Which biaxial strain in the (001) plane gives ZrHfSiGeO8 (I-4) a density of 6.91 g/cm³? A deviation of up to 0.01 g/cm³ is accepted. The density is calculated with PET-MAD-S 1.6+D3(BJ) in UPET 0.3.1. Only -1.6, -0.8, 0, +0.8 and +1.6 % are open to calculation.

The first run, at +0.8 %, gives 6.83 g/cm³. The value so far is too low. Since stretching a crystal usually lowers its density, the next setting is -0.8 %. It gives 6.95 g/cm³. A straight line through the last two results points to -0.27 %. The nearest setting we can use is 0 %. It gives 6.89 g/cm³. Result of the search: no setting fits. 6.91 g/cm³ sits between the values for the neighbours -0.8 % and 0 %, and both are too far off. The nearer is 0 %, at 6.89 g/cm³. Joining the two results by a straight line gives about -0.27 %.